For YGaIn2N4 (Pm), the strain along [001] under uniaxial stress is sought at which the minimum direct gap equals 1.671 eV, within 0.007 eV. Calculations with HSE06@PBE, carried out in GPAW, provide the answer. All structures used here were first relaxed with r2SCAN. Calculations can be performed only at the following settings: -2, -1, 0, +1 and +2 %.

The search begins at 0 %, where the value obtained is 1.650 eV.

As the result is too low and its dependence on the setting is not yet known, a second run is carried out at -1 %. The value obtained is 1.684 eV.

The search ends without a setting that satisfies the tolerance. The closest result, 1.684 eV, belongs to -1 %. The target of 1.671 eV lies between the results for -1 % and 0 %, and a straight line between them meets it at about -0.6 %.